# Search over biaxial strain in the (001) plane for a set volume per atom in HfSO (P2_13)

For HfSO (P2_13), at which biaxial strain in the (001) plane does the volume per atom come to 15.205 Å³ within 0.020 Å³? This is settled by PET-MAD-S 1.6+D3(BJ) calculations in UPET. The set-up allows -0.75, 0, +0.75 and +1.5 % only, so any answer has to come from one of these.

At 0 % the calculation returns 15.076 Å³. Current result too low. Physically, stretching a crystal usually gives it more volume. That points towards +1.5 %, which returns 15.315 Å³. The last two runs, joined by a straight line, point to roughly +0.81 %. Running at +0.75 %, the nearest available, gives 15.195 Å³. Inside the tolerance, so no further runs are needed. Three runs in all.